**Selecting by density of states near the Fermi level among crystals that contain ruthenium**

Among 15 crystals that contain ruthenium, I wanted to find one with a density of states near the Fermi level of 0.31 states/eV per atom, allowing 0.04 states/eV per atom. Rather than calculating all of them, I computed the density of states near the Fermi level with TPSS in VASP for one candidate after another. The candidates and their known mean atomic masses are as follows.

```
candidate         structure  mean atomic mass (u)
TaRu              CsCl type                141.01
TiAlPtRu               P4mm                 92.75
NiRu2                 P-62m                 86.94
PtRu                   R-3m                148.07
Ru2SiGe3               P3m1                 74.69
ZrRuSb         half-Heusler                104.68
VRu               CsCl type                 76.01
Ti2RuMo2             I4/mmm                 77.74
SrRuO3     cubic perovskite                 47.34
NbRu3            Cu3Au type                 99.03
IrRu              CsCl type                146.64
VRu3             Cu3Au type                 88.54
NiRu5                 P-6m2                 94.01
RuSnAs2                 R3m                 92.41
AlRu              CsCl type                 64.03
```

Among crystals that contain ruthenium, a higher mean atomic mass has mostly gone together with a higher density of states near the Fermi level in earlier results, and I let this guide my choice. I began with TiAlPtRu, for which the density of states near the Fermi level comes out as 0.51 states/eV per atom. The result is above the target. Moving to a lower mean atomic mass, I took Ti2RuMo2, at 77.74 u, which gives 0.49 states/eV per atom. Since the value exceeds the target, the next candidate should have a lower mean atomic mass. I chose AlRu (64.03 u) and obtained 0.80 states/eV per atom. The result for AlRu does not follow the rule of thumb and lies further from the target. The mean atomic mass is therefore not the only factor, and I continue. As the value is too high, I went on to SrRuO3, whose mean atomic mass of 47.34 u is lower. The calculation gives 0.33 states/eV per atom. This crystal is the one sought, and four runs were enough to find it.